### Finding, among crystals of three elements, a crystal that meets a required band gap

We seek, among 15 crystals of three elements, a crystal with a band gap of 4.87 eV to within 0.20 eV. Each candidate is calculated in turn with PBE+U, using Quantum ESPRESSO 7.5. It should be said that the structures were not relaxed in these calculations but had been relaxed beforehand with PBEsol.

What is known in advance is the mean atomic mass of each candidate, set out below.

```
candidate  structure  mean atomic mass (u)
Li2CrO4         Cmcm                  18.6
MgZn2Se3       I-4m2                  65.3
FeSeS           P2/m                  55.6
CdTiO3           R-3                  41.7
CuAgO           Cmme                  62.5
CdTiO3           R3c                  41.7
MgZn4O5        I-4m2                  36.6
Cu4NCl         P-43m                  50.6
BaTiO3           R3m                  46.6
SiGeO4           I-4                  27.5
Cu4NF          P-43m                  47.9
MgHfO3           R3c                  50.2
ZnCdO2         P-4m2                  52.4
TaSbO5          I4mm                  54.7
ZrSiO4         F-43m                  30.6
```

Earlier results for crystals of three elements show that those with a higher mean atomic mass mostly have a smaller band gap. This guides the choice among the candidates.

The first candidate is CdTiO3 (R-3), whose band gap comes out as 3.22 eV.

Since the result falls short of the target, we turn to a lower mean atomic mass and take SiGeO4, with 27.5 u, which gives 4.83 eV.

The value lies within the tolerance, so this is the crystal the search was meant to find.